Search among crystals that contain gallium for a given band gap

Among 9 crystals that contain gallium, a crystal with a band gap of 1.141 eV, within 0.100 eV, was sought. Candidates were calculated one after another with LDA in GPAW 26.7.0. Before these calculations, all structures had been relaxed using PBEsol.

The mean atomic mass was already known for every candidate, as listed below.

| candidate | structure | mean atomic mass (u) |
|---|---|---|
| MgScGaO4 | Imma | 29.00 |
| GaIn3P4 | P-4m2 | 67.26 |
| GaPd4Ge | P-6m2 | 94.67 |
| Al5GaP6 | P3m1 | 32.54 |
| AlGaIn2Se6 | Cm | 80.02 |
| LiGaSiO4 | C2/m | 24.11 |
| AlGa3P2N2 | Cm | 40.76 |
| AlGaSbN3 | Cc | 43.41 |
| Ga2In2As3P | Fmm2 | 78.10 |

The choice of candidates followed earlier results for crystals that contain gallium, in which a higher mean atomic mass mostly came with a smaller band gap.

The first candidate, AlGa3P2N2, gave a band gap of 0.000 eV. The value lay below the target. LiGaSiO4, with a lower mean atomic mass of 24.11 u, was calculated next and gave 3.496 eV. A linear estimate from the last two results placed the target near a mean atomic mass of 35.33 u. The closest remaining candidate was Al5GaP6, at 32.54 u, which gave 1.583 eV. The search was stopped at this point. Judged by the results and by the rule behind the search, the crystal sought should have had a mean atomic mass from 32.54 u to 40.76 u. None of the untried candidates lay within these bounds. The closest value recorded, 1.583 eV, belonged to Al5GaP6.